The task is to find which of 10 films with (100) faces has a work function of 4.698 eV, within 0.020 eV. The work function is calculated for one candidate at a time with PBE in VASP. The following table gives the mean nearest-neighbour distance for each candidate, as obtained in earlier calculations.

```
candidate,crystal structure,film,mean nearest-neighbour distance (Å)
Fe2CoNi3(100),C2,8.1 Å,2.44
ZrNiSi2(100),Pmn2_1,3.9 Å,2.43
LaPdRuSn2(100),I-4m2,8.9 Å,2.68
Al2CoNi(100),I4/mmm,8.1 Å,2.44
Cu2AgSn(100),Ama2,8.9 Å,2.65
AlNi2As(100),Pmn2_1,5.3 Å,2.36
Ni2Ge(100),Pnma,10.3 Å,2.38
Al4GaN5(100),C2/m,8.4 Å,1.91
AlNiCu(100),Imm2,5.5 Å,2.44
TiWO4(100),Cmmm,10.0 Å,1.92
```

Earlier results for films with (100) faces show that those with a larger mean nearest-neighbour distance mostly have a smaller work function. This guides which candidate to try next. For the first candidate, ZrNiSi2(100), the calculation gives 4.346 eV. Too low, so we choose a smaller mean nearest-neighbour distance. The next candidate is AlNi2As(100) (2.36 Å), which gives 4.701 eV. That settles it after two runs: this crystal is the one we were looking for.